At which biaxial strain in the (001) plane does the mean nearest-neighbour distance of AlAgTeSe (Cc) come to 2.547 Å, within 0.001 Å? I used PBE calculations in VASP to find out. I can only run the calculation at the following settings: -3.6, -2.4, -1.2 and 0 %.

The first run, at 0 %, gives 2.554 Å. So far the value is too high. Since stretching a crystal usually moves its atoms apart, I moved to -2.4 %, which gives 2.540 Å. A straight line through the two latest runs points to about -1.2 %. The nearest available setting is -1.2 %, where I obtained 2.547 Å. I accepted this value, since it lies within the tolerance, and made no further runs.